For a set of 9 crystals of space group I4/mmm, a candidate with an effective electron mass of 0.353 mₑ, within 0.010 mₑ, was sought. The calculations were performed with VASP and r2SCAN+rVV10, one candidate at a time. The following table lists the candidates together with their band gap, taken from earlier calculations.

| candidate | band gap (eV) |
|---|---|
| MgSc2O4 | 2.88 |
| HgBr | 2.10 |
| HgI | 1.67 |
| La2MgO4 | 2.81 |
| InCl | 1.84 |
| YSc2InN4 | 1.02 |
| Lu2MgO4 | 3.87 |
| HgCl | 2.58 |
| Sc2InN3 | 0.92 |

Candidates were selected with the help of earlier results for crystals of space group I4/mmm, which show that a larger band gap mostly coincides with a larger effective electron mass.

1. The first candidate was Lu2MgO4, for which an effective electron mass of 0.500 mₑ was obtained.
2. The result lay above the target. Accordingly, a candidate with a smaller band gap was selected, namely MgSc2O4 (2.88 eV), which gave 0.807 mₑ.
3. With MgSc2O4, the result departed from the target despite the rule of thumb, so the band gap is evidently not decisive on its own. The search was then continued. A crystal with a smaller band gap was required, since the result was too high. For Sc2InN3, with 0.92 eV, the calculation yielded 0.332 mₑ.
4. A straight line through the last two results put the target at a band gap of about 1.01 eV. Of the candidates left, YSc2InN4 came nearest, at 1.02 eV, and gave 0.352 mₑ.

This crystal is therefore the one that was sought, and the search was ended.